## Finding the biaxial strain in the (001) plane at which H2C7S6 (P-1) reaches a given band gap

We want to find the biaxial strain in the (001) plane that brings the band gap of H2C7S6 (P-1) to 1.77 eV, with a tolerance of 0.01 eV, using mTASK calculations in VASP. Before these calculations, the structures were relaxed with r2SCAN+D3(BJ), a different method. In this exercise the calculations can be carried out only at the settings -3, -2, -1 and 0 %, so the answer must be chosen from among these values.

The first run, at 0 %, gives 1.87 eV.

The value from the first run, made at an extreme setting, is too high. Because no setting lies further out on that side, the search must turn toward the others, and the next run, with −1 %, gives 1.86 eV.

We are closer but not yet there, so we continue in the same direction to −2 %, where we find 1.83 eV.

That moved towards the target without reaching it, so the next run goes on to −3 % and yields 1.77 eV.

That is close enough to 1.77 eV to meet the tolerance, and the search is therefore finished.